Finding the biaxial strain in the (100) plane at which Al2Ga6P7N (Pm) reaches a target strain normal to the plane

Calculations with PBE in Quantum ESPRESSO were used to determine the biaxial strain in the (100) plane at which Al2Ga6P7N (Pm) attains a strain normal to the plane of 0.994 %, within 0.100 %. Within this study, runs can be made at -1.6, -0.8, +0.8 and +1.6 % and at no other setting.

Starting from +0.8 %, we obtain -0.472 %. At this stage the result was too low. It is known that a crystal that is stretched in a plane usually gets thinner across it, so -0.8 % was chosen next, giving 0.481 %. From a straight line through the two most recent points, the target lies at roughly -1.66 %. At -1.6 %, the closest setting available, we obtain 0.980 %. No further settings were tried, as this value falls within the tolerance. The search thus required three runs.